### Selecting one of the crystals that contain cadmium by its formation energy

We have 12 crystals that contain cadmium. We want one whose formation energy is −0.9549 eV/atom, give or take 0.0900 eV/atom. The formation energy comes from r2SCAN calculations in VASP 6.6.1, one crystal after another.

We already know the mean nearest-neighbour distance of every candidate from earlier calculations. Here they are.

| candidate | mean nearest-neighbour distance (Å) |
|---|---|
| MgAl4CdO8 (F-43m) | 1.938 |
| MgCd2Te3 (P3m1) | 2.818 |
| NbCd (Pmma) | 2.814 |
| HfIn2CdO6 (P-6m2) | 2.071 |
| CdFe2O4 (I4_1/amd) | 2.049 |
| Mg2ZnCd3S6 (P2/m) | 2.542 |
| ScCd (CsCl type) | 3.054 |
| Mg3Zn4Cd2Se9 (Cm) | 2.499 |
| Mg2Zn5CdO8 (P1) | 1.980 |
| MgZnCdO3 (P1) | 1.997 |
| InCdGe (half-Heusler) | 2.901 |
| CdTe (zinc blende) | 2.840 |

Earlier results for crystals that contain cadmium give a useful rule. A larger mean nearest-neighbour distance mostly comes with a higher formation energy. So the mean nearest-neighbour distance guides the choice.

First candidate: CdFe2O4. Result: −1.5274 eV/atom.

The result is below the target. Next: a crystal with a larger mean nearest-neighbour distance, namely Mg3Zn4Cd2Se9 (2.499 Å). Result: −1.0234 eV/atom.

So this is the crystal we were looking for.